For SiGeN2O (Cm), we look for the biaxial strain in the (001) plane at which the minimum direct gap comes to 3.515 eV within 0.020 eV. All runs use PBE and are done in CP2K 2026.2. Structural relaxation was done in a separate step with PBEsol, ahead of these calculations. Runs can be done at -1, 0, +1 and +2 %, but not at any setting in between or beyond.

We start at 0 % and get 3.646 eV. The value is above the target, but one run alone cannot tell us which way to move. A second run at -1 % gives 3.778 eV. A straight line through the last two runs reaches the target at about +1.0 %. The nearest available setting is +1 %, which gives 3.523 eV. That meets the target of 3.515 eV. The search is complete after three runs.